To find a band gap of 2.42 eV, within 0.10 eV, among 8 crystals of space group Pmmn that contain oxygen, I ran PBE calculations in the unnamed plane-wave code for one candidate after another. Earlier calculations provide the volume per atom for every candidate, as shown in the following table.

\begin{tabular}{lr}
\hline
candidate & volume per atom (Å³) \\
\hline
PbO & 23.17 \\
TiO3 & 11.59 \\
ZnO & 13.47 \\
SnBi2O5 & 15.23 \\
Al2O5 & 11.42 \\
ZrPb2O5 & 17.35 \\
InCuO & 14.97 \\
TaNbO & 18.75 \\
\hline
\end{tabular}

For crystals of space group Pmmn that contain oxygen, previous results indicate that the volume per atom and the band gap tend to move in opposite directions: where the volume per atom is larger, the band gap is mostly smaller. This informs the order of candidates. The calculation for Al2O5, the first candidate, gives 2.88 eV. The value is too high. Moving to a larger volume per atom, the next candidate was ZnO, with 13.47 Å³, and it gave 0.87 eV. A linear estimate from the last two results points to a volume per atom near 11.89 Å³. The closest remaining candidate is TiO3, at 11.59 Å³, which gives 2.40 eV. That matches the target of 2.42 eV, so this crystal is the one looked for.